For CdTe (zinc blende), the strain along [110] under uniaxial stress giving a volume per atom of 34.381 Å³, within 0.010 Å³, is located through PBEsol calculations in VASP. Calculations can be set up at 0, +0.8, +1.6 and +2.4 % and at no other settings.

The first run, at 0 %, gives 34.216 Å³.

The current value is too low, and stretching a crystal usually gives it more volume. The search therefore moves to +0.8 %. The result there is 34.301 Å³.

A linear estimate from the last two runs puts the target at about +1.55 %. The run at +1.6 %, the closest setting, gives 34.381 Å³.

This is close enough to 34.381 Å³. The search is complete.